# Tuning the mean nearest-neighbour distance of NiSi (Pnma) by biaxial strain in the (001) plane

This entry tracks a search for the biaxial strain in the (001) plane that brings the mean nearest-neighbour distance of NiSi (Pnma) to 2.2925 Å, within 0.0007 Å, using MACE-MPA-0 calculations in MACE 0.3.16. Calculations are available only at the following settings: 0, +0.8, +1.6 and +2.4 %.

A first calculation at 0 % yields 2.2831 Å. The value so far is too low. Since stretching a crystal usually moves its atoms apart, the next setting to try is +0.8 %, which gives 2.2878 Å. A straight-line estimate through the last two runs lands at about +1.60 %. Since +1.6 % is the nearest available setting, that was run next, giving 2.2927 Å. That is close enough to the target of 2.2925 Å, and the search ends.